Screening crystals that contain selenium for a target heat capacity at 300 K

Which of 10 crystals that contain selenium has a heat capacity at 300 K of 23.7 J/(K·mol of atoms) within 0.1 J/(K·mol of atoms)? Candidates calculated in turn with PET-OMAD-S using UPET 0.3.1.

Known values of mean nearest-neighbour distance from previous calculations, per candidate:

```json
[
  {"candidate": "AlGaCu2Se4", "structure": "I-4", "mean nearest-neighbour distance (Å)": 2.395},
  {"candidate": "Cd4Se3S", "structure": "P-43m", "mean nearest-neighbour distance (Å)": 2.574},
  {"candidate": "KNa7Se4", "structure": "P-43m", "mean nearest-neighbour distance (Å)": 2.956},
  {"candidate": "NiSe2", "structure": "Pa-3", "mean nearest-neighbour distance (Å)": 2.414},
  {"candidate": "Zn2HgSe2S", "structure": "I-4m2", "mean nearest-neighbour distance (Å)": 2.430},
  {"candidate": "La4PSe3", "structure": "Pm-3m", "mean nearest-neighbour distance (Å)": 3.007},
  {"candidate": "Zn4SeS3", "structure": "P-43m", "mean nearest-neighbour distance (Å)": 2.340},
  {"candidate": "SrCu2Se2", "structure": "I4/mmm", "mean nearest-neighbour distance (Å)": 2.626},
  {"candidate": "Te5Se", "structure": "P1", "mean nearest-neighbour distance (Å)": 2.853},
  {"candidate": "ZnSe", "structure": "zinc blende", "mean nearest-neighbour distance (Å)": 2.440}
]
```

Guide for the search: in earlier results for crystals that contain selenium, heat capacity at 300 K mostly rises with mean nearest-neighbour distance, a larger mean nearest-neighbour distance going with a higher heat capacity at 300 K. First candidate: KNa7Se4. Heat capacity at 300 K: 25.0 J/(K·mol of atoms). Above target. The next candidate, Cd4Se3S, has a smaller mean nearest-neighbour distance of 2.574 Å and returns 23.9 J/(K·mol of atoms). Estimate by straight line: mean nearest-neighbour distance ≈ 2.505 Å. Next ZnSe (2.440 Å): 23.8 J/(K·mol of atoms). That meets the target of 23.7 J/(K·mol of atoms), so this crystal is the one looked for. Stopped after three runs.